At which strain along [0001] under uniaxial stress does the uniaxial stress of NbB2 (P6/mmm) reach 3.8 GPa, within 0.7 GPa? You answer this with r2SCAN calculations in the unnamed plane-wave code. You can run the calculation only at -2, -1, +1 and +2 %.

A first calculation at -2 % gives -7.0 GPa. So far the result is too low. We know that more stretching needs more tensile stress. This tells us which side to search, and the next run uses -1 %, which gives -3.6 GPa.

A straight line through the last two runs reaches the target at about +1.2 %. The nearest available setting is +1 %, which gives 3.5 GPa. With 3.5 GPa at +1 %, the target is met, and the search ends after three runs.